Target: a substitution energy of 3.81 eV ± 0.10 eV, sought among 14 aluminium-doped crystals. Each candidate is a separate r2SCAN calculation in the unnamed plane-wave code.

For each candidate, the change in volume per atom is already known from earlier calculations and is given here.

```
candidate   crystal structure                      defect  change in volume (%)
Mg3Zn2O5                 R-3m  Al-doped, cell of 40 atoms                  0.69
MgZn5O6                  P3m1  Al-doped, cell of 36 atoms                 -0.01
W2Mo3Si3                 Ibam  Al-doped, cell of 32 atoms                  0.56
Mg2Pt                  I4/mcm  Al-doped, cell of 24 atoms                 -0.86
HfB2                   P6/mmm  Al-doped, cell of 54 atoms                  2.10
ZrTiSi2                Pmn2_1  Al-doped, cell of 32 atoms                  0.79
Si9Ge                     R3m  Al-doped, cell of 40 atoms                  0.68
GeSn6C5                  P3m1  Al-doped, cell of 36 atoms                 -1.74
Si3Ge2SnC2               P3m1  Al-doped, cell of 32 atoms                  0.12
TiMoSi                   Ima2  Al-doped, cell of 24 atoms                  0.87
GaIn2Sb2As                 Cm  Al-doped, cell of 36 atoms                  0.00
KHgAs                P6_3/mmc  Al-doped, cell of 24 atoms                 -0.32
MgZnSn2O6                  R3  Al-doped, cell of 40 atoms                 -0.40
Nb2GaC               P6_3/mmc  Al-doped, cell of 32 atoms                  0.05
```

Earlier results for aluminium-doped crystals show that those with a larger change in volume per atom mostly have a higher substitution energy, and this guided the choice of candidates. The first candidate is Al-doped Mg2Pt, with a substitution energy of -0.12 eV. To bring the value up, a candidate with a larger change in volume per atom is needed. Al-doped TiMoSi, whose change in volume per atom is 0.87 %, gives 1.25 eV. With the result too low, the next choice is Al-doped HfB2, which has a larger change in volume per atom (2.10 %). The calculation gives 3.77 eV. This crystal meets the target within the tolerance, and the search finished after three runs.